### The density of ZrO2 (Pca2_1) as a function of biaxial strain in the (001) plane, with a search for a target value

Using r2SCAN in VASP, I searched for the biaxial strain in the (001) plane that gives ZrO2 (Pca2_1) a density of 5.82 g/cm³, within 0.02 g/cm³. My calculations cover -2, -1, 0, +1 and +2 % and nothing else.

Starting at 0 %, I get 5.98 g/cm³. The last result was too high. Since stretching a crystal usually lowers its density, the target lies toward +1 %, and that run gave 5.90 g/cm³. A linear estimate from the last two runs puts the target near +2.0 %, so I run at +2 %, the closest available setting. It gives 5.81 g/cm³. This is within the tolerance, so I stopped after three runs.

All runs mentioned so far are summarized below, in the order they were done.

```
strain (%)  density (g/cm³)
0                      5.98
1                      5.90
2                      5.81
```